# A target formation energy among crystals of space group Cm that contain phosphorus

For 12 crystals of space group Cm that contain phosphorus, the question is which one has a formation energy of -0.220 eV/atom, give or take 0.020 eV/atom. The formation energy of each candidate is calculated in turn with PBEsol in VASP 6.6.1.

Listed below is the volume per atom of the candidates, as found in earlier calculations.

```
candidate	volume per atom (Å³)
K4AgAuSbP	30.227
NbAsP	16.659
Ga3In3AsP5	23.131
In6As5P	27.769
Al2GaInSbAsP2	24.134
Mg2Be4P3N	12.586
Ta2AsP	16.259
Au4Pb2SbAsP2	23.742
GaB4P5	12.976
Al2Ga3Sb3P2	25.045
AlIn2Sb2P	29.385
Al5SbAs3P	23.539
```

Within crystals of space group Cm that contain phosphorus, earlier results point to a higher formation energy for those with a larger volume per atom, in most cases. This serves as a guide in the search.

First in line is NbAsP, with a formation energy of -0.675 eV/atom. Too low. The search turns to AlIn2Sb2P, whose volume per atom of 29.385 Å³ is larger, and finds -0.141 eV/atom. A linear estimate from the last two results gives a volume per atom of about 27.502 Å³. With 27.769 Å³, In6As5P is the closest of the remaining crystals, and it yields -0.194 eV/atom. Following a straight line through the previous two results, a volume per atom of about 26.976 Å³ should hit the target. The candidate nearest to that is Al2Ga3Sb3P2 (25.045 Å³), giving -0.221 eV/atom. With this result, the search has found its crystal.